**Biaxial strain in the (0001) plane needed to reach a target band gap for Sn2SeS3 (P3m1)**

For Sn2SeS3 (P3m1), runs with PBE+D3(BJ) in GPAW search for the biaxial strain in the (0001) plane that brings the band gap to 0.683 eV, within 0.008 eV. Sampling is restricted to -1, -0.5, 0, +0.5 and +1 %, with nothing in between.

First run: 0 %, giving 0.627 eV. Since the value is too low and a single run cannot tell the direction, +0.5 % is tried next, giving 0.669 eV. Still short of the target, so the search continues to +1 %: 0.709 eV. Between +0.5 % and +1 % lies the target, 0.683 eV, but neither of these neighbouring settings comes within the tolerance. +0.5 % gives the closest result, 0.669 eV. Interpolating linearly between the two results gives an estimate of about +0.68 %.